**Selection among crystals of space group P-6m2 by density**

The search covers 15 crystals of space group P-6m2. Its aim is a density of 5.6 g/cm³, within 0.3 g/cm³. Each step is one calculation with r2SCAN+rVV10 in the unnamed plane-wave code.

The following table lists each candidate with its mean atomic mass.

| candidate | mean atomic mass (u) |
|---|---|
| Pt4SiGe | 146.8 |
| HgPbS2 | 118.0 |
| Lu2Cl3F3 | 64.2 |
| GaTlSeS | 96.3 |
| Sr2NiCuAs2 | 74.6 |
| WMoTe4 | 131.7 |
| MoTe2 | 117.0 |
| TaCoTe2Se2 | 108.8 |
| TaNbW2Se4S4 | 90.5 |
| GaBSb2 | 81.0 |
| InAg4 | 109.3 |
| AlRu5 | 88.7 |
| GaBP2 | 35.6 |
| WMoSe4 | 99.3 |
| GaBAs2 | 57.6 |

For crystals of space group P-6m2, the mean atomic mass and the density tend to rise together. A higher mean atomic mass usually means a higher density. The search uses this pattern.

For HgPbS2, the first candidate, the density is 6.1 g/cm³. This is above the target. The next candidate should have a lower mean atomic mass. The choice is MoTe2 (117.0 u), which gives 7.3 g/cm³. The step to MoTe2 went the wrong way. The rule of thumb does not always hold. The mean atomic mass is one factor among others. To bring the value down we choose a lower mean atomic mass: WMoSe4 has 99.3 u and gives 8.0 g/cm³. The calculation for WMoSe4 did not bring the target closer. Clearly the mean atomic mass does not decide alone. The search continues. To bring the value down, the next pick had a lower mean atomic mass. It was Sr2NiCuAs2, whose mean atomic mass was 74.6 u, and the result was 5.7 g/cm³. This is the crystal sought. The search stops after four runs.